Locating the share of Fe replaced by Mg at which FeO (rock salt) attains a prescribed lattice parameter a

This section follows a search for the share of Fe replaced by Mg that gives FeO (rock salt) a lattice parameter a of 4.211 Å, within 0.002 Å, the lattice parameter a being calculated with PBEsol in VASP 6.6.1. It should be kept in mind that the available settings are restricted to 0, 25, 50, 75 and 100 %, and no calculation can be performed between or beyond them.

The search opens with a run at 50 %, which gives 4.237 Å. This is too high, and since a single run does not show which way to go, a second run is made at 25 %. It gives 4.245 Å. The last step went the wrong way, so the next run is made on the other side, at 100 %. It gives 4.210 Å. This lies within the tolerance, and the search ends here. The setting that gives exactly 4.211 Å lies, by interpolation between the runs, at about 98.1 %.

All of these calculations are gathered in the table that follows, in the order in which they were performed.

```
share replaced (%),a (Å)
50,4.237
25,4.245
100,4.210
```